The density of CdS (zinc blende) is to be brought to 5.58 g/cm³, within 0.04 g/cm³. The required share of S replaced by Te is found by runs with Stillinger-Weber, done in LAMMPS. No settings other than 0, 25, 50, 75 and 100 % can be used for the runs.

The starting point is 50 %. There, 5.48 g/cm³ is found.
The value is too low. Which way to go cannot be told from one run. A second run at 75 % gives 5.69 g/cm³.
No setting meets the tolerance. The target of 5.58 g/cm³ lies between the results of 50 % and 75 %, which are neighbours among the available settings. Neither result is close enough. The nearest is obtained with 50 %, at 5.48 g/cm³. A straight line between the two results reaches the target at about 62 %.